Which biaxial strain in the (0001) plane brings the mean nearest-neighbour distance of Hf3CN2 (P6_322) to 2.3006 Å, within 0.0010 Å? Calculations with PET-MAD-S 1.6, carried out in UPET 0.3.1, settle this. Only the settings 0, +0.8, +1.6 and +2.4 % can be computed.

The first run, at 0 %, gives 2.2828 Å.

The current value is too low. Since stretching a crystal usually moves its atoms apart, the setting should move accordingly. The next run uses +1.6 %. Its value is 2.3009 Å.

This meets the target of 2.3006 Å within the tolerance. The search stops after two runs.

Interpolation puts the setting for exactly 2.3006 Å at about +1.573 %.